Using GFN1-xTB in tblite, we calculate the maximum zone-centre phonon frequency without LO shift of 13 crystals of space group Pmm2, one at a time, until we find one at 426.35 cm⁻¹ within 10.00 cm⁻¹.

From earlier calculations, we already know the mean nearest-neighbour distance of each candidate. The table below lists these values.

| candidate | mean nearest-neighbour distance (Å) |
|---|---|
| Al5BAs6 | 2.2989 |
| Al3In3AsP5 | 2.4302 |
| Al3GaSbAs3 | 2.4407 |
| VWMo2S8 | 2.3951 |
| GaIn3As3N | 2.4231 |
| Si5Ge2PbC4 | 2.0985 |
| Al3BAs2P2 | 2.2848 |
| Ga3InSbP3 | 2.4674 |
| Si2GeSn | 2.4641 |
| AlGa3SbP3 | 2.4414 |
| Ga4As3P | 2.4709 |
| AlB3PN3 | 1.5612 |
| Si3Sn4Pb | 2.6101 |

Among crystals of space group Pmm2, a larger mean nearest-neighbour distance usually goes with a lower maximum zone-centre phonon frequency without LO shift, according to earlier results. This helps us decide which candidate to try next.

1. The first candidate is GaIn3As3N, and its maximum zone-centre phonon frequency without LO shift comes out at 386.44 cm⁻¹.
2. We are too low, which points to a crystal with a smaller mean nearest-neighbour distance. With 2.3951 Å, VWMo2S8 fits, and it gives 432.60 cm⁻¹.

This crystal matches the target of 426.35 cm⁻¹, so the search ends after two runs.